The question here is simple: which biaxial strain in the (0001) plane gives Zn (hcp) a basal-plane product of resistivity and mean free path of 9.94 ×10⁻¹⁶ Ω m², to within 0.03 ×10⁻¹⁶ Ω m²? We answer it step by step with PBEsol calculations in VASP. You cannot pick any setting you like, though. A run can be carried out at -1, 0, +1 and +2 % only.

Starting at 0 %, we obtain 9.71 ×10⁻¹⁶ Ω m². Since the result is too low and one point tells us nothing about the direction, we add a run at -1 %. This gives 9.52 ×10⁻¹⁶ Ω m². The last two runs define a straight line, which crosses the target near +1.2 %. The closest setting on offer is +1 %. It gives 9.95 ×10⁻¹⁶ Ω m². This is within the tolerance, so the search ends here.